Calculations with PBE, performed in VASP 6.6.1, are used to determine the biaxial strain in the (0001) plane at which La4Y2O9 (R3) attains a minimum direct gap of 4.16 eV, to within 0.01 eV. Relaxation of the crystal structures was carried out in advance with PBEsol. The set of settings at which calculations were possible is limited to -1, -0.5, 0, +0.5 and +1 %.

At 0 %, the initial run yields 4.13 eV. The result falls short of the target, but one run alone does not show which way to move. A second run at +0.5 % gives 4.09 eV. Drawing a straight line through the two most recent results suggests about -0.38 %. The run is therefore made at -0.5 %, the nearest available setting, and yields 4.16 eV. This value meets the target of 4.16 eV within the tolerance, so no further runs are required.

The following table gathers the runs described in this section, listed in the order in which they were performed.

| strain (%) | minimum direct gap (eV) |
|---|---|
| 0 | 4.13 |
| 0.5 | 4.09 |
| -0.5 | 4.16 |